Among 12 crystals of four elements, one is sought whose formation energy lies within 0.080 eV/atom of -0.998 eV/atom. Each candidate is calculated in turn with SevenNet-0 in SevenNet 0.13.0.

The mean nearest-neighbour distance of each candidate is known from earlier calculations and is listed below.

| candidate | structure | mean nearest-neighbour distance (Å) |
|---|---|---|
| Si6GeSnO16 | C2/m | 1.814 |
| HfTiGe2O6 | P4/mmm | 2.110 |
| InBiTeO2 | I4mm | 2.475 |
| TaNbAg2O6 | R-3 | 2.100 |
| LaLuTa2O8 | C2 | 1.984 |
| AlBiAsP | P3m1 | 2.549 |
| CsTiSeO | Pmm2 | 2.347 |
| LaIn2SiGe | I4mm | 2.815 |
| Mg4Zn4Se3S5 | R3m | 2.423 |
| Ba3InCdSb4 | Cm | 3.159 |
| NaTiAgO3 | C2/c | 2.056 |
| ZrHfTaN3 | P3m1 | 2.237 |

Within crystals of four elements, the mean nearest-neighbour distance and the formation energy have so far tended to rise together, those with a larger mean nearest-neighbour distance mostly having a higher formation energy. This informs the selection.

The calculation of NaTiAgO3, as first candidate, yields -1.950 eV/atom. Too low. Moving to a larger mean nearest-neighbour distance, the search takes InBiTeO2, whose mean nearest-neighbour distance is 2.475 Å, and obtains -1.042 eV/atom. This crystal meets the target of -0.998 eV/atom, which concludes the search after two runs.